Which pressure gives GaInO3 (C2/m) a change in volume per atom of -2.6 %, to within 0.2 %? PBEsol runs in VASP 6.6.1 settle this. The accessible settings are limited to 2, 4, 6 and 8 GPa.

At 2 GPa the first run gives -1.3 %. With the first run at the edge of the range already too high, the remaining candidates all lie on one side. The next is 4 GPa, with -2.6 %. The result is close enough to -2.6 %, and the search is complete after two runs.